### Selection among crystals that contain rhodium by shear modulus

The task is to find, among 8 crystals that contain rhodium, one with a shear modulus within 3 GPa of 136 GPa. Each candidate requires a separate PBE calculation in SIESTA. The table lists the formation energy of each candidate as obtained in earlier calculations.

```
candidate,structure,formation energy (eV/atom)
Al4RhIr3,Im-3m,-0.968
Al4RhRu3,Im-3m,-0.748
TaCoRhRu,Pmmm,-0.317
AlRh,CsCl type,-1.081
LiAl2Rh,Heusler,-0.701
MgZnRh4O8,F-43m,-1.135
HfRh3,Cu3Au type,-0.739
TaCo2Rh,P4/mmm,-0.322
```

Earlier results for crystals that contain rhodium show that those with a higher formation energy mostly have a higher shear modulus. This guides the choice of the next candidate.

Run 1: HfRh3, 113 GPa.

Too low. Next: LiAl2Rh, with a higher formation energy (-0.701 eV/atom). Result: 59 GPa.

Deviation: the result for LiAl2Rh lies further from the target, although its formation energy suggested otherwise. The formation energy is not decisive by itself. The search is continued. Since the value lies below the target, TaCoRhRu is chosen for its higher formation energy of -0.317 eV/atom. It yields 134 GPa.

This crystal is the one sought, and the search ends after three runs.